# Finding the strain along [0001] under uniaxial stress at which TaNb4N5 (P-6m2) has the desired transverse strain

For TaNb4N5 (P-6m2), the strain along [0001] under uniaxial stress is sought at which the transverse strain equals 0.385 % to within 0.040 %. The calculations use PBEsol in VASP 6.6.1. The runs are restricted to the settings -2, -1, +1 and +2 %. Intermediate values cannot be computed.

The first run, at +1 %, gives -0.176 %. The value obtained is too low. Physically, a crystal that is stretched in one direction usually shrinks across it. The search accordingly proceeds to -1 %, with a result of 0.184 %. From a straight line through the last two points, about -2.1 % is expected to meet the target. The nearest setting is -2 %, and it gives 0.372 %. This is within the tolerance, and the search ends here.

The following table gives every run described so far, in order of execution.

| strain (%) | transverse strain (%) |
|---|---|
| 1 | -0.176 |
| -1 | 0.184 |
| -2 | 0.372 |